# Which strain along [001] under uniaxial stress gives W3MoSe2S6 (Cm) the wanted density

Search log for W3MoSe2S6 (Cm): which strain along [001] under uniaxial stress gives a density of 8.184 g/cm³, with a tolerance of 0.008 g/cm³? Each point is a PET-OMAD-S+D3(BJ) calculation in UPET 0.3.1. Runs can be done at -1.6, -0.8, 0, +0.8 and +1.6 % only.

Starting point 0 % yields 8.106 g/cm³.
Result too low at this point. It is known that stretching a crystal usually lowers its density. Following that, −1.6 % was tried and gave 8.184 g/cm³.
Close enough to 8.184 g/cm³. Done after two runs.